# Determination of the biaxial strain in the (100) plane that gives ZrPtS4 (P2/m) a prescribed band gap

Calculations with PBE+rVV10L in VASP are used to find the biaxial strain in the (100) plane at which the band gap of ZrPtS4 (P2/m) comes to 0.213 eV, allowing a deviation of 0.020 eV. Before these calculations, the structures were relaxed with a different method, PBE+D3(BJ). The available settings are restricted to -4.5, -3, -1.5 and 0 %, and no intermediate values can be computed.

The initial run is made at 0 %. It gives 0.567 eV. A value that is too high at the extreme setting used first confines the search to one side. Accordingly, the next run is made at -3 % and gives 0.426 eV. The direction was right, the distance too small. A run at -4.5 %, beyond the last setting, gives 0.225 eV. It agrees with the target of 0.213 eV within the tolerance, which concludes the search.